The question is which pressure brings the c-axis product of resistivity and mean free path of Sn (I4_1/amd) to 8.954 ×10⁻¹⁶ Ω m², within 0.020 ×10⁻¹⁶ Ω m². It is answered with PBEsol in VASP 6.6.1. The data set covers 0, 1, 2 and 3 GPa and no other settings.

First run: at 0 GPa, 9.258 ×10⁻¹⁶ Ω m².

At the end setting of the first run, the value was too high. So the search can only move one way. 2 GPa comes next, with a result of 8.964 ×10⁻¹⁶ Ω m².

This is within the tolerance. The search ends here.